The question was which of 11 crystals of four elements had an elastic constant C33 of 300.7 GPa, within 10.0 GPa. We calculated the elastic constant C33 one candidate at a time, with PBEsol in the unnamed plane-wave code. Earlier calculations gave the mean nearest-neighbour distance of each candidate. The table lists them.

| candidate | structure | mean nearest-neighbour distance (Å) |
|---|---|---|
| TiTaAl5Mo | P4/mmm | 2.7529 |
| Sc2AlGaO6 | R3 | 1.9559 |
| Mg4CdSe2S3 | R3m | 2.4753 |
| Lu2ScAlO6 | P-6m2 | 1.9969 |
| HfNiRuSi2 | I-4m2 | 2.4228 |
| ZrNbRuC | P-6m2 | 2.3457 |
| TiTaNb2C4 | I-4m2 | 2.1853 |
| Ba2ScSbO6 | P4/mmm | 2.1636 |
| Ba2AlSbO6 | P4/mmm | 2.1259 |
| ZnCu2SiSe4 | I-4 | 2.3482 |
| Tl2CuAgTe4 | I-4 | 2.6554 |

Among crystals of four elements, a larger mean nearest-neighbour distance had mostly gone with a lower elastic constant C33 in earlier results. We used this to choose.

The first candidate was Ba2ScSbO6. Its elastic constant C33 came out as 253.5 GPa. Too low. The next candidate needed a smaller mean nearest-neighbour distance. Ba2AlSbO6 had 2.1259 Å and gave 222.3 GPa. Against the rule of thumb, Ba2AlSbO6 took us further from the target. Clearly mean nearest-neighbour distance was not the only factor. The search continued. A smaller mean nearest-neighbour distance is sought in the next candidate because the last result lies below the target. This leads to Lu2ScAlO6, with 1.9969 Å, which gives 263.5 GPa. The result was below the target. We chose Sc2AlGaO6, whose mean nearest-neighbour distance was smaller at 1.9559 Å. It gave 302.1 GPa. This was the crystal we were looking for. The search stopped.